# The pressure at which WMo7N8 (Cm) attains a given mean nearest-neighbour distance

The question is at which pressure the mean nearest-neighbour distance of WMo7N8 (Cm) reaches 2.1577 Å, within 0.0007 Å. Calculations with revPBE in SIESTA answer it. Runs could be performed at 0, 3, 6 and 9 GPa and at no other settings.

The first run, at 0 GPa, gives 2.1616 Å. Since pressure usually brings the atoms closer together and the present value is too high, 3 GPa is the natural next setting. It yields 2.1575 Å. This meets the target: at 3 GPa the value is 2.1575 Å, after two runs in all.